Screening of crystals that contain hafnium for a set Young's modulus

Among 17 crystals that contain hafnium, a crystal with a Young's modulus of 431.5 GPa, within 10.0 GPa, is sought. Each Young's modulus comes from a PET-OMat-S calculation in UPET 0.3.1, done one candidate after another.

The table below lists the formation energy of each candidate, taken from earlier calculations.

| candidate | structure | formation energy (eV/atom) |
|---|---|---|
| ZrHfAs3Se | P4mm | −0.8867 |
| Zr3HfMn8 | P3m1 | −0.2571 |
| Hf4CN2 | I-4m2 | −1.3716 |
| ZrHfRuN3 | P3m1 | −1.0974 |
| HfTi4C2N3 | Imm2 | −1.4529 |
| Hf2GaRh | Pmmm | −0.5910 |
| Hf3As4 | I-43d | −0.7647 |
| Hf2TiNb2C2N3 | Imm2 | −1.2053 |
| HfCrN2 | Imm2 | −1.0039 |
| HfNb2CN2 | C2/m | −1.1075 |
| HfMn3Fe3Si4Ge2 | P1 | −0.4236 |
| Hf2Ta3 | C2/m | 0.1063 |
| Zr3HfCN3 | R3m | −1.6219 |
| ScHfFe4 | F-43m | −0.2964 |
| ZrHfNbNiSi4 | P1 | −0.5555 |
| Hf7V | P-6m2 | 0.0976 |
| HfTa3C4 | Pmmm | −0.7526 |

The choice is guided by earlier results for crystals that contain hafnium: those with a higher formation energy mostly have a lower Young's modulus. Starting with Hf2Ta3, the Young's modulus comes out as 87.8 GPa. Hf2TiNb2C2N3 follows, as its formation energy of −1.2053 eV/atom is lower and the last result was too low. The result is 365.6 GPa. A straight line through the last two results puts the target at a formation energy of about −1.5164 eV/atom. Of those left, HfTi4C2N3 comes nearest (−1.4529 eV/atom), and it gives 425.2 GPa. With the target of 431.5 GPa met within the tolerance, this crystal is the one that was looked for.